This entry documents a search for the pressure at which CaMgC2O6 (R-3) attains a lattice parameter c of 15.6634 Å (tolerance 0.0400 Å), using PET-MAD-S 1.6 in UPET 0.3.1. Results exist for the settings 0, 3, 6 and 9 GPa only. Intermediate settings were not computed.

Starting at 9 GPa, the value obtained is 15.1640 Å. As pressure usually shortens the lattice parameters, and the value obtained so far was too low, the search continued with 3 GPa. The result was 15.6691 Å. This value lies within the tolerance of the target, and the search stops after two runs.